Which of the crystals that contain palladium has the net spin moment per atom we are after?

Here the goal is a net spin moment per atom of 4.763 μB, to within 0.100 μB, and the candidates are 10 crystals that contain palladium. Using PBE+U in VASP 6.6.1, we calculate them one at a time. From previous calculations, the candidates have these values of volume per atom:

| candidate | structure | volume per atom (Å³) |
|---|---|---|
| RbGdPdO3 | C2/m | 16.54 |
| GdCoPd12 | Fm-3c | 17.07 |
| GdGaPd | Pbcm | 20.51 |
| Gd2Pd3Ge2 | Pmma | 20.43 |
| K4CoPd3F12 | P-1 | 15.43 |
| Na3Mn2PdO6 | C2/m | 11.54 |
| Gd2Pd2Pb | P4/mbm | 23.53 |
| Gd5CdPd2 | I4/mcm | 27.16 |
| K2Fe3PdO6 | R-3m | 17.00 |
| V3Pd2O9 | Cc | 13.48 |

Previous results give us a rule of thumb for crystals that contain palladium. When their volume per atom is larger, their net spin moment per atom is mostly larger too, and this guides the choice.

V3Pd2O9 goes first, and its net spin moment per atom comes out at 0.071 μB. The value lies below the target. A crystal with a larger volume per atom should help, so Gd5CdPd2 (27.16 Å³) is next, giving 4.802 μB. With this result, the search is over: this is the crystal we wanted, found after two runs.